Among 11 crystals that contain niobium, we want one whose electronic permittivity comes to 5.54, within 0.10. The calculations use PBEsol in the unnamed plane-wave code, one candidate at a time. Here is the band gap for each candidate, as found in earlier calculations:

```
candidate  structure  band gap (eV)
K2TaNbO6        Imm2           1.97
KLiNb2O6         R3m           2.48
CsKNb2O6         R3m           2.62
K3NbO8         I-42m           2.79
BaNb6O16        Amm2           1.72
NbBiO4        I4_1/a           2.80
Ca2Nb2O7        C2/m           4.07
LaNbO4          C2/c           3.62
TaNbIn2O8         P2           3.38
Sc2NbSbO8         Cm           3.17
NbAl2SbO8         Cm           2.94
```

To choose well, we use what earlier results show for crystals that contain niobium, namely that a larger band gap mostly comes with a lower electronic permittivity.

First we calculate KLiNb2O6 and get an electronic permittivity of 5.18. Too low. So we look for a smaller band gap and choose K2TaNbO6, at 1.97 eV. Its result is 5.59. That is the crystal we wanted. The search ends here.